It was to be determined at which biaxial strain in the (0001) plane the maximum zone-centre phonon frequency without LO shift of GaInSb2 (P3m1) comes to 196.3 cm⁻¹ within 0.2 cm⁻¹. Calculations were performed with UPET 0.3.1 at the PET-OMat-S level. Calculations can be performed only at the following settings: -3, -2, -1 and 0 %.

A first calculation was made at -3 %, yielding 199.9 cm⁻¹. A value above the target was obtained in the first run, which used a setting at one end of the range. The search is therefore continued on the one remaining side, with -1 %. The result is 195.6 cm⁻¹. The runs at -3 % and -1 % lie on either side of the target. Accordingly, -2 % was tried next, yielding 196.2 cm⁻¹. The target of 196.3 cm⁻¹ is thus met within the tolerance, and the search is ended after three runs.